### Search over strain along [001] under uniaxial stress for a chosen density of YN (rock salt)

At which strain along [001] under uniaxial stress does the density of YN (rock salt) come to 6.048 g/cm³, within 0.004 g/cm³? This was answered with LDA calculations in ABINIT 10.8.3. Runs were possible only at -0.75, 0, +0.75 and +1.5 %.

Run 1 was made at -0.75 % and gave 6.132 g/cm³. It is known that stretching a crystal usually lowers its density. Because the current value was too high, 0 % was chosen next. It gave 6.103 g/cm³. The last two results, joined by a straight line, pointed to about +1.42 %. The nearest setting was +1.5 %, which gave 6.046 g/cm³. This met the target: at +1.5 % the result was 6.046 g/cm³, after three runs.

The table below records every run from this study in the order it was carried out.

```
strain (%),density (g/cm³)
-0.75,6.132
0,6.103
1.5,6.046
```